# Search over pressure for a prescribed lattice parameter c of SiC (wurtzite)

Objective: find the pressure at which the lattice parameter c of SiC (wurtzite) reaches 5.01 Å within 0.01 Å. Each run is a PBEsol calculation in Quantum ESPRESSO 7.5. Runs are available only at the following settings: 0, 5, 10 and 15 GPa.

First run: setting 0 GPa, result 5.05 Å. As pressure usually shortens the lattice parameters, a value that is too high indicates on which side to continue. The next run uses 10 GPa and yields 4.98 Å. A straight line through the two most recent results crosses the target at approximately 5.7 GPa. Calculated at 5 GPa: 5.01 Å. This value lies within the tolerance around the target of 5.01 Å, so the search stops here.